On the share of Ga replaced by Al required for a given lattice parameter c of GaInAsP (I2_12_12_1)

Which share of Ga replaced by Al brings the lattice parameter c of GaInAsP (I2_12_12_1) to 11.725 Å, within 0.004 Å? Calculations with PET-OMat-S in UPET can answer this. Please keep in mind that only 0, 25, 50, 75 and 100 % can be computed. Intermediate settings are not accessible.

At 100 %, the calculation gives 11.684 Å. With the first run at the end of the available range giving a value that is too low, all remaining settings lie on one side of it. Of these, 75 % is tried next and gives 11.705 Å.

Drawing a straight line through the two most recent points puts the target near 51 %, so the next run is at 50 %, the closest setting available, and it yields 11.725 Å. The result is within the tolerance, which ends the search after three runs.